Searching crystals that contain magnesium for a target band gap

This page follows a search among 12 crystals that contain magnesium for a band gap of 1.810 eV, within 0.100 eV. Each candidate gets its own LDA calculation in SIESTA 5.4.2.

Previous calculations supply the formation energy for all candidates. We list them here.

| candidate | structure | formation energy (eV/atom) |
|---|---|---|
| MgZn2SeS2 | I-4m2 | -1.0388 |
| Mg6SeS5 | P-62m | -1.6233 |
| Mg2Zn3TeS4 | R3m | -0.9843 |
| Mg4GaCuO6 | P2/m | -2.5225 |
| Mg5Se4S | Immm | -1.4108 |
| Mg2AsBr | P3m1 | -0.8919 |
| Mg2Ge3 | C2/m | -0.0268 |
| MgZn3O4 | P3m1 | -2.0811 |
| MgZn3Sb2S | P4/mmm | 0.1315 |
| MgSnO2 | I4mm | -2.1056 |
| K2Mg5Sn3 | I4/mmm | -0.2738 |
| MgZnGe2O6 | R3 | -2.3004 |

We choose candidates using a trend from earlier results for crystals that contain magnesium: where the formation energy is higher, the band gap is mostly smaller.

1. For Mg2AsBr, the first candidate, we get 0.000 eV.
2. Too low, so we pick MgZnGe2O6, with a lower formation energy of -2.3004 eV/atom, and get 2.991 eV.
3. From the last two points, a straight line gave about -1.7443 eV/atom for the formation energy at the target. Mg6SeS5, with -1.6233 eV/atom, was nearest among those left and gave 3.025 eV.
4. The result for Mg6SeS5 runs against the rule of thumb, so other factors besides the formation energy play a part. We need a lower result, so we take Mg2Zn3TeS4, with a higher formation energy of -0.9843 eV/atom. The calculation gives 0.200 eV.
5. A straight line through the last two results puts the target at a formation energy of about -1.3485 eV/atom. Of the crystals left, Mg5Se4S comes nearest, with -1.4108 eV/atom. It gives 1.791 eV.

This crystal matches the target of 1.810 eV, and the search ends.